The aim here is to find the biaxial strain in the (0001) plane at which Sc3GaO6 (R3) has a band gap of 4.82 eV, give or take 0.01 eV. Each run uses SCAN in GPAW 26.7.0. The geometries come from an earlier relaxation with r2SCAN. The available settings are limited to -0.5, 0, +0.5 and +1 %.

At 0 %, the first result is 4.89 eV. That is above the target, and a single run does not show which way to move, so a second run is made at +0.5 %. It gives 4.82 eV. This is close enough to 4.82 eV, and the search ends.